For Se (C2/m), the aim is a density of 5.716 g/cm³ within 0.010 g/cm³. The pressure is varied, and each setting is calculated with PBE in Quantum ESPRESSO. The available settings for this search are 0, 0.5, 1 and 2 GPa, so the answer has to be taken from these alone.

At 0 GPa, the starting point, the result is 5.666 g/cm³.

With the value too low, the choice of the next setting follows from the fact that pressure raises the density. Accordingly, 1 GPa is tried next, and it yields 5.771 g/cm³.

Based on a linear estimate through the last two runs, the target should lie at about 0.48 GPa. At 0.5 GPa, the nearest available setting, the result is 5.721 g/cm³.

This lies within the tolerance, which completes the search.